Finding the strain along [1-100] under uniaxial stress that gives GaAlN2 (P3m1) the volume per atom we want

Our goal here is a volume per atom of 11.227 Å³ for GaAlN2 (P3m1), within 0.009 Å³. We vary the strain along [1-100] under uniaxial stress and calculate each setting with SevenNet-0 in SevenNet 0.13.0. We can only run calculations at 0, +1.2, +2.4 and +3.6 %, so those are the settings we have to work with.

Our first try is at 0 %, and it comes out at 11.165 Å³.

Right now we are too low. Here the physics helps: stretching a crystal usually gives it more volume. That points us to +2.4 %, which gives 11.281 Å³.

The linear estimate from the last two runs puts the target at about +1.3 %. So we go to +1.2 %, the nearest setting we have, which gives 11.222 Å³.

We now hit 11.227 Å³ within the tolerance, which finishes the search after three runs.